At what share of Ge replaced by C does the lattice parameter c of Si3Ge3N8 (Pm) reach 7.688 Å, to within 0.040 Å? This is answered with a series of SevenNet-l3i5 calculations in SevenNet 0.13.0. Calculations can be carried out only at 0, 33.3, 66.7 and 100 %, so any answer is restricted to these settings.

A first calculation at 0 % returns 7.904 Å. The first run used a setting at the end of the available range, and its result was too high. Only settings on one side therefore remain, and the next to try is 33.3 %, which gives 7.672 Å. That is within the tolerance of the target value, and no further runs are needed.